This section finds, by PBE calculations in VASP, the biaxial strain in the (111) plane at which the band gap of CdTe (zinc blende) comes within 0.01 eV of 0.50 eV. Calculations are available only at -1, 0, +1 and +2 %.

At -1 %, the calculation yields 0.59 eV. The value from the first run, taken at the outermost setting, was too high. This left one side of the range open, and 0 % was tried next, with the result 0.58 eV. The value moved toward the target without reaching it, so the setting is taken further, to +2 %. Result: 0.44 eV. The straight line through the previous two results meets the target at roughly +1.1 %, so the next run is at +1 %, the closest setting available. It gives 0.50 eV. The deviation from the target 0.50 eV is within the tolerance, so the search stops here.